Consider WMoTe4 (single layer). Calculations with PBE in the unnamed plane-wave code are used to find the biaxial strain in its plane at which its film height equals 3.663 Å, to within 0.004 Å. Only the settings -1.6, -0.8, 0, +0.8 and +1.6 % are open to calculation, so the search proceeds over this list alone.

A first calculation at 0 % yields 3.622 Å. Because the value is too low and one point fixes no direction, we take a second point at -0.8 %, where we find 3.643 Å. The straight line through the two latest runs meets the target at about -1.56 %. Taking the nearest available setting, -1.6 %, we find 3.666 Å. The result is within the tolerance of the target, so we stop here, having made three runs.